For Zn2HgSn (F-43m), the pressure is adjusted until the density comes to 9.54 g/cm³, within 0.03 g/cm³. The density is calculated with PBEsol in GPAW. Runs are available only at 0, 1, 2, 3 and 4 GPa.

Starting at 4 GPa, the calculation gives 9.78 g/cm³.

So far the result is too high. Because pressure raises the density, the search moved to 3 GPa. That run gave 9.66 g/cm³.

A linear estimate from the last two runs puts the target near 2.0 GPa. The closest setting is 2 GPa, which gives 9.53 g/cm³.

This meets the target. At 2 GPa, the value is 9.53 g/cm³.